At which shear strain between [001] and [110] does the mean nearest-neighbour distance of Mo (bcc) reach 2.700 Å, within 0.003 Å? PET-OMat-S calculations in UPET answer this. The answer is limited to the computed settings, which are 0, +1.5, +3 and +4.5 %.

First run: 0 %, giving 2.737 Å. A value above the target at the end of the range leaves only one direction open. The run with +1.5 % comes next and gives 2.718 Å. By linear estimate from the last two runs, the target lies near +2.9 %. The run at +3 %, the closest setting available, gives 2.699 Å. The result lies within the tolerance, and the search stops here.